Using MACE-MPA-0 in MACE, candidates from 12 crystals of two elements are calculated in turn to find a density of 3.0 g/cm³, within 0.4 g/cm³.

For guidance, the known mean atomic mass of all candidates:

```json
[
  {"candidate": "NiP2", "structure": "C2/c", "mean atomic mass (u)": 40},
  {"candidate": "AuPd", "structure": "R-3m", "mean atomic mass (u)": 152},
  {"candidate": "InP", "structure": "zinc blende", "mean atomic mass (u)": 73},
  {"candidate": "TeSe3", "structure": "Fmmm", "mean atomic mass (u)": 91},
  {"candidate": "TiCo3", "structure": "Cu3Au type", "mean atomic mass (u)": 56},
  {"candidate": "Fe4N", "structure": "Pm-3m", "mean atomic mass (u)": 47},
  {"candidate": "Al2Cu", "structure": "P2/m", "mean atomic mass (u)": 39},
  {"candidate": "Ta4C", "structure": "Pm-3m", "mean atomic mass (u)": 147},
  {"candidate": "Ni3Sn2", "structure": "Pnma", "mean atomic mass (u)": 83},
  {"candidate": "TiSi", "structure": "P6_3/mmc", "mean atomic mass (u)": 38},
  {"candidate": "TbSe", "structure": "rock salt", "mean atomic mass (u)": 119},
  {"candidate": "CuSe", "structure": "wurtzite", "mean atomic mass (u)": 71}
]
```

The choice follows earlier results for crystals of two elements: those with a higher mean atomic mass mostly have a higher density as well. The search begins with AuPd, whose density is 15.1 g/cm³. That is too high, so the next candidate should have a lower mean atomic mass: TiSi, with 38 u, which gives 3.1 g/cm³. The search ends here, with this crystal as the answer.